Matching a target effective electron mass among crystals that contain cadmium

Which of 14 crystals that contain cadmium has an effective electron mass of 0.22 mₑ, within 0.01 mₑ? The effective electron mass is calculated for one candidate at a time with HSE06 in VASP 6.6.1.

For each candidate, the band gap is already known from earlier calculations. The values follow.

\begin{tabular}{lrr}
\hline
candidate & structure & band gap (eV) \\
\hline
NaAlCd2Te4 & I-42m & 2.000 \\
MgCdS2 & P3m1 & 3.038 \\
Cd4SiSnO8 & P2/m & 2.229 \\
CdAu2SnS4 & I-42m & 0.310 \\
CdCu2I4 & I-42m & 2.659 \\
Cd2SiSnP4 & I-4 & 2.021 \\
Cd6SeS5 & P-62m & 1.468 \\
KCdF3 & cubic perovskite & 5.073 \\
CdCu2SiTe4 & I-42m & 1.313 \\
CdAg2SiSe2S2 & C2 & 1.735 \\
CdCuAgI4 & I-4 & 2.737 \\
AlGa2Cd3As3Se3 & Cm & 1.361 \\
MgZnCd2Te4 & Pm & 1.944 \\
CdSe & zinc blende & 1.504 \\
\hline
\end{tabular}

Among crystals that contain cadmium, those with a larger band gap mostly have a larger effective electron mass. Earlier results show this. The search uses it.

The search starts with CdAu2SnS4, whose effective electron mass is 0.06 mₑ. This is below the target. A candidate with a larger band gap is needed, and MgZnCd2Te4 (1.944 eV) is chosen. It gives 0.13 mₑ. The result lies below the target. Next is CdCuAgI4, with a larger band gap of 2.737 eV. It gives 0.28 mₑ. By a straight line through the last two results, the target lies near a band gap of 2.420 eV. Cd4SiSnO8 comes closest among the rest (2.229 eV) and gives 0.22 mₑ. This crystal matches the target. The search ends after four runs.